## Finding the share of Sn replaced by Ga that gives SiSn (Cm) a set lattice parameter a

The task was to find the share of Sn replaced by Ga that brought the lattice parameter a of SiSn (Cm) to 14.2134 Å, within 0.0030 Å. Calculations were done with PET-OMat-S in UPET. Only the settings 0, 6.25, 12.5 and 25 % were accessible to the calculations.

A first run at 0 % gave 14.2682 Å. With the first run at one end of the range and its value too high, the remaining settings all lay on one side. We ran 6.25 % next and obtained 14.2431 Å. From a straight line through the last two points, the target lay at about 13.6 %. The run at 12.5 %, the nearest setting, gave 14.2259 Å. Moving further in the same direction, we ran at 25 % and obtained 14.2120 Å. That result lay close enough to the target of 14.2134 Å, so no further runs were made.

The table below lists all runs described above, in the order in which they were made.

| share replaced (%) | a (Å) |
|---|---|
| 0 | 14.2682 |
| 6.25 | 14.2431 |
| 12.5 | 14.2259 |
| 25 | 14.2120 |